Searching crystals that contain rubidium for a given band gap

The candidates are 12 crystals that contain rubidium. The goal is a band gap of 1.68 eV, within 0.30 eV. Each candidate is calculated separately with HSE06 in the unnamed code. The structures used here come from a prior relaxation with PBEsol.

The search uses the known mean atomic mass of each candidate, given below.

```
candidate             structure  mean atomic mass (u)
RbCuH2O2                     C2                 30.50
Rb4MoPbCl12                R-3m                 59.47
RbZnF3         cubic perovskite                 41.57
RbCOF3                   P2_1/c                 28.41
Cs3Rb3IBr2Cl3              Cmm2                 87.35
CsRbPb2I6                Pmn2_1                139.42
RbKCuBr4                  I-4m2                 72.53
Rb2SnCl6                  Fm-3m                 55.82
RbTlTe                     Pnma                139.15
Rb2Ag2SiGeO6                 C2                 48.62
CsRbCuBr4                 I-4m2                 85.93
RbMgF3         cubic perovskite                 33.35
```

Earlier results cover crystals that contain rubidium. They show that a higher mean atomic mass mostly comes with a smaller band gap. The workflow uses this to pick candidates.

RbCOF3 is calculated first. It gives 8.21 eV.

Since the value is too high, the next crystal needs a higher mean atomic mass. RbTlTe has a mean atomic mass of 139.15 u. Its calculated value is 1.74 eV.

Its result matches the target of 1.68 eV within the tolerance. This crystal is the one sought.